## Crystals of three elements selected by their Debye temperature

Using PBE in Quantum ESPRESSO, we calculate the Debye temperature of 11 crystals of three elements one at a time until one reaches 694 K, within 30 K.

The known mean atomic mass of each candidate is shown below.

```
candidate,structure,mean atomic mass (u)
PtPb3S8,R-3m,89
Sr4SeO3,Pm-3m,60
ScAl3N4,Pm-3m,23
Ti4CN3,Pm-3m,31
SiGeO4,I-4,27
TiNbRu2,Heusler,86
Na4BrCl3,I4/mmm,35
Ca3GeAs,Pm-3m,54
La3InSi,Pm-3m,112
Zn2TeSe,P3m1,84
Sc3InN4,Pm-3m,38
```

Within crystals of three elements, earlier results link a higher mean atomic mass to a lower Debye temperature in most cases, which offers a guide for the search.

For Ca3GeAs, the first candidate, the calculated Debye temperature is 274 K. Since the value is too low, we move to a crystal with a lower mean atomic mass, namely ScAl3N4 at 23 u. Its result is 1048 K. From a linear estimate based on the last two results, the target should lie at a mean atomic mass near 37 u. The nearest remaining candidate, Sc3InN4 at 38 u, gives 713 K. This crystal is therefore the one being looked for, and the search stops.